Using r2SCAN+D3(BJ) in VASP, I vary the biaxial strain in the (0001) plane until the mean nearest-neighbour distance of NbWSe4 (P-3m1) is 2.5516 Å to within 0.0008 Å. My runs have to be done at one of -2.4, -1.6, -0.8 and 0 %.

Starting at -2.4 %, I get 2.5463 Å.

The current value is too low, and stretching a crystal usually moves its atoms apart. That points me to -0.8 %, which came out at 2.5568 Å.

A straight line through the last two runs reaches the target at about -1.59 %. The nearest setting available is -1.6 %, which gives 2.5514 Å.

This is within tolerance, so the search ends after three runs.